What biaxial strain in the (001) plane gives Ta2VMoC4 (C2/m) the mean nearest-neighbour distance we want?

At which biaxial strain in the (001) plane does the mean nearest-neighbour distance of Ta2VMoC4 (C2/m) reach 2.1507 Å, give or take 0.0007 Å? Calculations with MACE-MPA-0 in MACE 0.3.16 can answer that. Results can be obtained for -1, 0, +1 and +2 % and nothing in between.

A first calculation at +2 % yields 2.1640 Å. With the current value too high, we can use a simple physical fact. Stretching a crystal usually moves its atoms apart. Following this, the search moves to 0 % and obtains 2.1591 Å. The result moved toward the target without reaching it. A run further on, at -1 %, gives 2.1508 Å. That is within the tolerance, so the search ends here after three runs.